Using VASP with r2SCAN+D3(BJ), a series of runs for AuBr (P4_2/ncm) was made to locate the biaxial strain in the (001) plane that gives a density of 8.30 g/cm³ to within 0.01 g/cm³. Runs are restricted to -2.4, -1.2, 0, +1.2 and +2.4 %.

At 0 %, the initial value is 8.37 g/cm³. It is known that stretching a crystal usually lowers its density. With the current value too high, +2.4 % is chosen next and yields 8.24 g/cm³. The linear estimate based on the last two runs is about +1.3 %. Running at the nearest available setting, +1.2 %, yields 8.30 g/cm³. That is close enough to 8.30 g/cm³, and the search concludes after three runs.